The task: among 12 crystals of two elements, find one with a density of states near the Fermi level of 0.287 states/eV per atom, give or take 0.020 states/eV per atom. Each candidate is calculated separately with RPBE+D3, using GPAW 26.7.0.

We start from the volume per atom of the candidates, which earlier calculations provide:

| candidate | volume per atom (Å³) |
|---|---|
| In2Au (antifluorite) | 24.6 |
| SiC (Cm) | 10.6 |
| Al2Au (antifluorite) | 18.1 |
| SiC (NiAs type) | 8.5 |
| LaB6 (Pm-3m) | 10.2 |
| SiC (WC type) | 9.1 |
| Ga2Au (antifluorite) | 19.4 |
| Be2Si (antifluorite) | 12.1 |
| GaSe (rock salt) | 21.0 |
| GaP (rock salt) | 17.2 |
| InSe (zinc blende) | 35.7 |
| GaSe (zinc blende) | 29.3 |

This trend holds for crystals of two elements in earlier results: a larger volume per atom mostly comes with a higher density of states near the Fermi level. It helps us decide which candidate to try. First up is Be2Si, with a result of 0.138 states/eV per atom. This is too low, so a crystal with a larger volume per atom is chosen next: Al2Au, with a volume per atom of 18.1 Å³. It gives 0.302 states/eV per atom. That matches the target of 0.287 states/eV per atom, so the search ends with this crystal.